Identification of a crystal with a prescribed minimum direct gap among films with (010) faces

Calculations with PBEsol in GPAW 26.7.0 are used to find, among 8 films with (010) faces, a crystal whose minimum direct gap equals 1.90 eV to within 0.05 eV. Only one candidate is calculated at a time. The following table lists the mean nearest-neighbour distance of the candidates as determined in earlier calculations.

| candidate | crystal structure | film | mean nearest-neighbour distance (Å) |
|---|---|---|---|
| Ta2O5(010) | – | 13 Å, O at the surface | 1.92 |
| PbTe(010) | NiAs type | 15.5 Å | 3.12 |
| LiAuTe4(010) | P2/c | 8.8 Å | 2.68 |
| GaCuSeS(010) | Cc | 11.5 Å | 2.29 |
| AlIn3As2P2(010) | Cm | 8.3 Å | 2.47 |
| GeSnTeSe(010) | R3m | 6.3 Å | 2.64 |
| In4AsP3(010) | Cm | 4.2 Å | 2.49 |
| GeSe2(010) | Fdd2 | 9.8 Å | 2.39 |

Among films with (010) faces, earlier results indicate that the minimum direct gap is mostly smaller where the mean nearest-neighbour distance is larger. This trend was used in selecting candidates.

A first calculation is performed for PbTe(010) and yields a minimum direct gap of 0.21 eV.

As the value falls short of the target, a candidate with a smaller mean nearest-neighbour distance is chosen, namely GaCuSeS(010) (2.29 Å), which yields 1.07 eV.

With the result below the target, Ta2O5(010) is selected next for its smaller mean nearest-neighbour distance of 1.92 Å. This yields 1.93 eV.

As this value lies within the tolerance of the target, the search among the crystals was concluded with this candidate.